**Looking through crystals that contain calcium for a wanted formation energy**

Using r2SCAN in VASP, calculate the formation energy of 12 crystals that contain calcium one by one until one comes to -0.46 eV/atom within 0.10 eV/atom.

Candidates with their known mean atomic mass:

| candidate | structure | mean atomic mass (u) |
|---|---|---|
| BaCaZrNbO6 | Cm | 45.75 |
| CaPdTe | I4_1md | 91.37 |
| CaTa2Bi2O9 | I4/mmm | 68.85 |
| CaIrO3 | Cmcm | 56.06 |
| Sr2Ca2As2O | Cmm2 | 60.18 |
| Ca2SiO4 | P6_3mc | 24.61 |
| BaCaPd4Bi4 | I4/mmm | 143.90 |
| CaSn2PbO6 | Fm-3m | 58.07 |
| Ca6SiSnO2 | P4/mmm | 41.93 |
| Ca2Mg4Bi3P | P3m1 | 83.53 |
| CaHgF4 | P4/mmm | 52.78 |
| CaZrO3 | Cmcm | 35.86 |

In earlier results for crystals that contain calcium, a higher formation energy was mostly found together with a higher mean atomic mass. This steers the choice.

Began with BaCaZrNbO6 and got -3.31 eV/atom. Since the last result is too low, tried BaCaPd4Bi4 (a higher mean atomic mass, 143.90 u) and got -0.48 eV/atom. This crystal meets the target of -0.46 eV/atom. Search ended after two runs.